We look for a crystal with a minimum direct gap of 4.037 eV, allowing 0.100 eV, among 12 crystals of space group P-3m1. One candidate at a time is calculated with LDA in Quantum ESPRESSO 7.5. Before these calculations, the structures had been relaxed with another method, r2SCAN+D3(BJ). The table below lists each candidate with its mean atomic mass, which is known in advance.

```
candidate  mean atomic mass (u)
MoTeSe                      101
CdH2O2                       29
ZrSnS4                       56
SiH                          15
WTeSe                       130
ZrMo2O8                      37
ZrSnSe4                      88
GeSn3Se8                     88
Mg3H4O5                      13
ZrTiS4                       45
Sn2Se3S                      84
ZrHfS4                       66
```

Within crystals of space group P-3m1, the minimum direct gap has mostly been smaller where the mean atomic mass is higher, according to earlier results. This rule, limited to crystals of space group P-3m1, steers the choice of candidates. The search starts with CdH2O2, which gives 1.931 eV. Because this is too low, we try Mg3H4O5, which has a lower mean atomic mass (13 u), and obtain 4.033 eV. This crystal meets the target of 4.037 eV, and the search stops after two runs.